Problem: find the share of O replaced by Se at which the distance to the site's neighbours of YTaO4 (P2/c) reaches 2.4713 Å within 0.0040 Å. The distance to the site's neighbours is calculated with PBEsol in the unnamed code. Calculations are available only at the following settings: 0, 3.12, 6.25 and 12.5 %.

The search begins at 0 %, where the value obtained is 1.9788 Å. An extreme setting was used first and gave a value below the target. The search is thus confined to the settings on the opposite side, of which 3.12 % is taken next. It yields 2.4590 Å. The change was in the correct direction but too small. Continuing to 6.25 % gives 2.4688 Å. The deviation from 2.4713 Å is within the tolerance. The search is complete after three runs.